**Finding the share of Si replaced by Sn that gives TiSi3O8 (P3m1) a chosen band gap**

At which share of Si replaced by Sn does the band gap of TiSi3O8 (P3m1) reach 4.17 eV, within 0.10 eV? This section answers the question with PBE calculations in CP2K 2026.2. The structures used here come from an earlier relaxation with PBEsol, not with the method of the present calculations. The runs can only be made at the following settings: 0, 33.3, 66.7 and 100 %.

The first run, at 33.3 %, gives 3.49 eV. That is too low. To find out which way to move, a second run at 100 % is needed. It gives 2.22 eV.

The value moved in the wrong direction, so we try 0 %, on the opposite side. It gives 4.21 eV. This is within the tolerance, so the search ends after three runs.

The runs discussed above are gathered in the following table, listed in the order they were carried out.

| share replaced (%) | band gap (eV) |
|---|---|
| 33.3 | 3.49 |
| 100 | 2.22 |
| 0 | 4.21 |